The aim here is to find the share of Ge replaced by Sn at which Ge3N4 (P6_3/m) has a lattice parameter c of 3.2522 Å, to within 0.0200 Å, using r2SCAN in the unnamed plane-wave code. We can run calculations at 0, 33.3, 66.7, 83.3 and 100 %, and at no other settings.

The first run, at 83.3 %, gives 3.3762 Å.

The value is above the target. One run alone cannot tell us the direction, so we try 66.7 % next and obtain 3.3090 Å.

The last step went the right way but not far enough, so we continue to 33.3 %. It gives 3.1872 Å.

Settings 33.3 % and 66.7 % are neighbours, and the target of 3.2522 Å lies between their results. Both are outside the tolerance, so the search ends here without success. Of the two, 66.7 % is closer, at 3.3090 Å. Joining the two results with a straight line suggests the target would be reached at about 51 %.